We look for the biaxial strain in the (100) plane that brings the strain normal to the plane of CrMoSi2 (P2_1) to 1.108 %, with a tolerance of 0.100 %. Each run uses PBEsol in SIESTA 5.4.2. You can run the calculation only at -1.6, -0.8, +0.8 and +1.6 %.

You start at +0.8 % and obtain -0.532 %.

The current value is too low. From physics we know that a crystal that is stretched in a plane usually gets thinner across it, so -1.6 % is the sensible next choice. It yields 1.150 %.

That meets the target within the tolerance. The search ends here, after two runs.